# Tuning the density of In2AsN (Pmn2_1) by biaxial strain in the (001) plane

For In2AsN (Pmn2_1), the biaxial strain in the (001) plane is varied until the density is within 0.010 g/cm³ of 5.956 g/cm³. The runs use MACE-MPA-0 in MACE. The available settings are limited to 0, +1.2, +2.4 and +3.6 %.

The first run, at 0 %, gives 6.103 g/cm³.

The next run uses +2.4 % and gives 5.953 g/cm³. It was chosen because the value so far is too high and stretching a crystal usually lowers its density.

The result lies close enough to the target of 5.956 g/cm³, so no further run is needed.